**Search over biaxial strain in the (010) plane for a target mean nearest-neighbour distance in Fe3Co2Ni2 (Cm)**

At which biaxial strain in the (010) plane does the mean nearest-neighbour distance of Fe3Co2Ni2 (Cm) reach 2.4473 Å, within 0.0003 Å? Calculations with EAM in LAMMPS 22 Jul 2025 answer this. Sampling is restricted to 0, +1.5, +3 and +4.5 %, with nothing in between.

The search begins at 0 %, with a result of 2.4480 Å. With the first run at a limit of the range and its value too high, the remaining choices all lie on one side. The run at +1.5 % yields 2.4473 Å. This falls within the tolerance, so the search for 2.4473 Å ends with two runs.